## Bulk modulus across crystals of three elements: finding a match to the target

The search covers 14 crystals of three elements, looking for a bulk modulus of 223 GPa within 10 GPa, and each candidate is calculated individually with SevenNet-0 in SevenNet. Earlier calculations already give the mean nearest-neighbour distance for every candidate, as listed here:

```
candidate,structure,mean nearest-neighbour distance (Å)
HfTiO,P2/m,2.19
Zn3TeS2,R3,2.42
WMoO6,P4/mmm,1.93
HfNbFe4,F-43m,2.59
Ga2Se2S,Cm,2.38
W2MoN3,Imm2,2.18
Sc6InN7,R-3m,2.26
Al2CoCu,P4/mmm,2.50
InNi3Sn3,Cm,2.61
MnFe2Ni,Pmmm,2.48
Be2AlNi3,P-3m1,2.28
Zr3HfN4,Cmmm,2.28
Ta3VC4,Pm-3m,2.21
Ge3SnSe4,Cmmm,2.86
```

The choice of candidates is guided by earlier results for crystals of three elements, in which a larger mean nearest-neighbour distance has mostly gone together with a lower bulk modulus.

For the first candidate, Sc6InN7, the calculated bulk modulus is 174 GPa.

That is too low, so the next candidate should have a mean nearest-neighbour distance that is smaller: HfTiO, with 2.19 Å. It gives 224 GPa.

That matches the target of 223 GPa, and the search ends after two runs.